**The share of Cd replaced by Zn at which Cd2SnO4 (Pbam) attains a specified mean nearest-neighbour distance**

This brief records a search for the share of Cd replaced by Zn that brings the mean nearest-neighbour distance of Cd2SnO4 (Pbam) to 1.95 Å, to within 0.01 Å, using PBEsol as implemented in the unnamed code. The admissible settings are limited to 0, 25, 50, 75 and 100 %.

The run at 50 % returns 2.06 Å. A second run is needed to find the direction, the first value being too high. It is made at 25 % and gives 2.11 Å. The previous step having gone the wrong way, the run at 100 %, on the opposite side, follows. It returns 1.95 Å. The target is thereby reached within the tolerance, which ends the search after a total of three runs.

The runs described above are collected in the table that follows, ordered as they were performed.

| share replaced (%) | mean nearest-neighbour distance (Å) |
|---|---|
| 50 | 2.06 |
| 25 | 2.11 |
| 100 | 1.95 |